Problem: at which strain along [0001] under uniaxial stress does the density of MoSi4C5 (P3m1) reach 4.04 g/cm³, within 0.01 g/cm³? Calculations with PBEsol in VASP answer this. The setting must be one of -1.5, 0, +1.5 and +3 %, as no other runs are possible.

To begin, 0 % is tried, giving 4.12 g/cm³. The value so far is too high. Since stretching a crystal usually lowers its density, the next setting is +1.5 %, which gives 4.08 g/cm³. A straight line through the last two runs reaches the target at about +3.0 %. The nearest available setting is +3 %, which gives 4.04 g/cm³. This is within the tolerance, so the search ends here.